I searched for the pressure that gives Zn3SnO4 (P3m1) a density of 5.755 g/cm³, accepting a deviation of 0.020 g/cm³. All runs used PET-OMat-S with UPET. Runs are possible at 0, 2, 4 and 8 GPa and at no other settings.

At 0 GPa, the calculation gives 5.648 g/cm³. Because pressure raises the density, and the current value is too low, the appropriate next step is 2 GPa. The run there gives 5.764 g/cm³. With the result inside the tolerance, the search stops at this point.